Task: among 14 crystals of three elements, find one with a transverse speed of sound of 2.62 km/s ± 0.10 km/s. Candidates are calculated one by one with LDA in CP2K 2026.2.

The candidates are listed with their known mean atomic masses:

```
candidate,structure,mean atomic mass (u)
Ca2AlSb,Amm2,57.22
Ge3Se2S,Immm,67.98
ZnHgS2,P6_3mc,82.52
Al4As3P,Amm2,45.46
Al3GaSb4,Pm,79.71
PNO,I2_12_12_1,20.33
AlGaO3,cubic perovskite,28.94
ZnCd2Se3,P3m1,87.85
ZrTiAl6,P4/nmm,37.62
Ge5Sn2C,R3m,76.57
ZnSiN2,R-3m,30.37
Al4AsP3,Amm2,34.47
Pb6SeS5,P-3m1,123.54
ZrGeO4,Cmmm,37.98
```

The selection was guided by earlier results for crystals of three elements, according to which those with a higher mean atomic mass mostly have a lower transverse speed of sound.

Ge3Se2S is calculated first: 3.13 km/s.

To bring the value down, Al3GaSb4 is calculated (mean atomic mass 79.71 u, higher): 2.62 km/s.

This result meets the target of 2.62 km/s, so the crystal sought has been found, after two runs.